The pressure that gives AlSb (zinc blende) a chosen density

The target is a density of 4.309 g/cm³ for AlSb (zinc blende), within 0.007 g/cm³. The setting to vary is pressure. Each run uses PBEsol in Quantum ESPRESSO 7.5. The settings at which a calculation may be performed are restricted to 0, 0.5, 1 and 2 GPa.

Start at 0 GPa. The result is 4.236 g/cm³.

So far the result was too low. It is known that pressure raises the density. That pointed to 1 GPa as the next setting. The run gave 4.312 g/cm³.

The target is met within the tolerance. That ends the search after two runs.